This page records a search among 14 crystals that contain tantalum for a formation energy of -2.911 eV/atom, with a tolerance of 0.100 eV/atom. Each candidate is calculated in turn with MACE-MPA-0 in MACE. Earlier calculations give the following mean nearest-neighbour distances for the candidates.

```
candidate  structure  mean nearest-neighbour distance (Å)
ScTaO4          Pnc2                                 1.96
YTaS4          P-4m2                                 2.63
Hf2TaN3           Cm                                 2.25
TaNb4N5         Amm2                                 2.23
Sr2TaInO6       C2/m                                 2.13
Ta2NbVC4      P4/mmm                                 2.21
TaNbC          P-3m1                                 2.20
Ta3WC4          C2/m                                 2.19
TaCuO3          Cmcm                                 1.91
TiTaCu2      Heusler                                 2.67
Y2TaNbO8          P1                                 2.04
TaW2Mo3         Cmm2                                 2.73
TaWMo           Fmm2                                 2.73
Ti2TaAl3        Pmmm                                 2.79
```

Previous results for crystals that contain tantalum point to a trend: a larger mean nearest-neighbour distance mostly comes with a higher formation energy. The search follows this trend.

1. Starting with Ti2TaAl3, the result is -0.360 eV/atom.
2. Too high, then, so we look for a smaller mean nearest-neighbour distance and pick Sr2TaInO6 (2.13 Å). The result is -2.845 eV/atom.

Sr2TaInO6 meets the target with -2.845 eV/atom, after two runs in all.